### Selecting from crystals that contain calcium by volume per atom

The search covers 8 crystals that contain calcium and looks for a volume per atom of 27.142 Å³, allowing 0.600 Å³. Candidates are calculated singly with PBEsol, using the unnamed plane-wave code. Already known for every candidate, the mean atomic mass is given in the following table.

```
candidate	structure	mean atomic mass (u)
CaCuS2	P4/mmm	41.94
SrCaLiPt	Cm	82.43
Ca3GeO	Imma	41.77
Ca3HgO4	P4/mmm	48.10
Ba2Na4SrCaBi4	C2/m	110.85
CaCdBi4O12	Pm	65.58
BaCaGaRuO6	F-43m	44.42
CaCdF4	P4/mmm	38.08
```

The choice is guided by earlier results for crystals that contain calcium, where the volume per atom is mostly larger when the mean atomic mass is higher.

For CaCdBi4O12, the first crystal calculated, the volume per atom is 14.323 Å³. The result falls short of the target, so the search moves to Ba2Na4SrCaBi4, whose mean atomic mass of 110.85 u is higher. It gives 32.938 Å³. This is too high, so the next candidate should have a lower mean atomic mass. The choice is SrCaLiPt, whose mean atomic mass is 82.43 u, and it gives 29.147 Å³. The search finishes without success after three runs. The computed values, read together with the selection rule, narrow the expected mean atomic mass to the range from 65.58 u to 82.43 u, and no candidate that has not yet been run lies within it. The closest of the completed calculations was for SrCaLiPt, which gave 29.147 Å³.